Worked exercise: using LDA in VASP, determine the biaxial strain in the (10-10) plane for which the minimum optical phonon frequency of Si3Ge (P3m1) equals 89.43 cm⁻¹ to within 0.90 cm⁻¹. We are restricted to the settings -2, -1, 0, +1 and +2 %, since runs are possible at these and at no others.

The opening run is made at 0 %, and it returns 82.59 cm⁻¹. Too low so far. To learn which way the value moves, we add a run at +2 %, which yields 88.97 cm⁻¹. This meets the target of 89.43 cm⁻¹ within the tolerance, and the search ends after two runs.